Locating a target Young's modulus among crystals of space group I-4

Which of 11 crystals of space group I-4 has a Young's modulus of 45 GPa, within 3 GPa? The Young's modulus is calculated with SevenNet-0 in SevenNet for one candidate at a time. Earlier calculations give the volume per atom of each candidate, as listed below.

| candidate | volume per atom (Å³) |
|---|---|
| La2NbVO8 | 14.2 |
| Al4GaP5 | 20.9 |
| Mg2SiSnN4 | 12.6 |
| ZnAlGaSe4 | 25.0 |
| Lu2NbVO8 | 11.9 |
| MgGa2Te4 | 33.2 |
| Mg2SiSnP4 | 23.4 |
| Si9C | 18.1 |
| Cd4SiGeO8 | 14.8 |
| Mg2SiSnSb4 | 33.6 |
| Mg2SiSnAs4 | 26.3 |

Earlier results for crystals of space group I-4 show that those with a larger volume per atom mostly have a lower Young's modulus. This relation guides the choice among the candidates.

The search starts with MgGa2Te4, which gives 27 GPa. This is too low, so a crystal with a smaller volume per atom comes next: Mg2SiSnAs4, with a volume per atom of 26.3 Å³. It gives 40 GPa. The last two results, joined by a straight line, point to a volume per atom of about 23.6 Å³. The next candidate is Mg2SiSnP4, whose volume per atom of 23.4 Å³ comes closest, and it gives 67 GPa. A straight line through the last two results puts the target at a volume per atom of about 25.8 Å³. Among the crystals left, ZnAlGaSe4 comes nearest, with 25.0 Å³, and it gives 51 GPa. After four runs, the search closes without a crystal of the required kind. The rule applied throughout, together with the values obtained, points to a volume per atom between 25.0 Å³ and 26.3 Å³, yet no remaining candidate lies in that range. Of the computed crystals, Mg2SiSnAs4 comes nearest, with 40 GPa.